Among 12 crystals of space group Pmmm that contain nickel, we search for one with a volume per atom of 11.49 Å³ within 0.09 Å³, calculating each candidate separately with MACE-MPA-0 in MACE. Each candidate's mean atomic mass is known in advance and is given in the following table.

```
candidate    mean atomic mass (u)
MnNi3                        57.8
NiIr3Si8                     71.7
Ni2CuSn                      74.9
Ni2CuIr                      93.3
Mn2Ni4PdPt                   80.8
Ni7Cu4PdSn4                  77.9
NiPtRu2                     114.0
CoNiIrMo                    101.4
MnFe2Co2Ni7                  57.9
Ni3Pd                        70.6
Fe3Ni8Pt                     69.3
NiRu3                        90.5
```

Earlier results for crystals of space group Pmmm that contain nickel show that those with a higher mean atomic mass mostly have a larger volume per atom. This was used to guide the choice of the next candidate.

For the first candidate, NiIr3Si8, the result is 15.09 Å³. Because this is too high, we move to a lower mean atomic mass and calculate MnNi3, whose mean atomic mass is 57.8 u. This gives 11.45 Å³. This crystal meets the target within the tolerance, which ended the search after two runs.